**Biaxial strain in the (001) plane and the density of SiGe5N8 (Pm)**

The task is to find the biaxial strain in the (001) plane that brings the density of SiGe5N8 (Pm) to 4.774 g/cm³. A deviation of up to 0.009 g/cm³ is accepted. We use CHGNet 0.3.0 in the chgnet package. We can compute results at -2.4, -1.2, 0, +1.2 and +2.4 %, and at no other setting.

The first run, at +2.4 %, gives 4.728 g/cm³.

The current result is too low. Because stretching a crystal usually lowers its density, the search turned to +1.2 %, which gave 4.770 g/cm³. This meets the target of 4.774 g/cm³ within the tolerance. The search ends after two runs.